### Screening crystals that contain manganese by formation energy

Here is the search for a formation energy of -2.4873 eV/atom, within 0.1000 eV/atom, among 12 crystals that contain manganese. Each candidate was calculated in turn with r2SCAN in VASP. From calculations done before, the mean nearest-neighbour distance of each candidate is as follows:

| candidate | structure | mean nearest-neighbour distance (Å) |
|---|---|---|
| VMnCuF6 | P4_2nm | 2.00 |
| MnFe2NiPt2 | P4/mmm | 2.60 |
| MnNi | P4/mmm | 2.53 |
| MnFeAs | P-62m | 2.43 |
| MgMn6Ge3Sn3 | P-6m2 | 2.65 |
| VMnO3 | R3c | 1.93 |
| Mn3TeO6 | R-3 | 1.98 |
| MnZnC2O6 | R-3 | 1.46 |
| VMnAlB2 | C2/m | 2.01 |
| Mn4Fe8CoNi3 | I4mm | 2.47 |
| MnGaTe2I | P2/m | 2.79 |
| CaMn2O4 | I4_1/a | 1.94 |

For crystals that contain manganese, previous results suggest that the mean nearest-neighbour distance and the formation energy mostly rise together. Candidates with a larger mean nearest-neighbour distance should therefore have a higher formation energy, and I chose on that basis. Starting with MnFe2NiPt2, I got a formation energy of -0.3155 eV/atom. The value was above the target. Going to a smaller mean nearest-neighbour distance meant VMnO3, at 1.93 Å, which gave -2.4014 eV/atom. The target is met by VMnO3, with -2.4014 eV/atom, and the search needed two runs.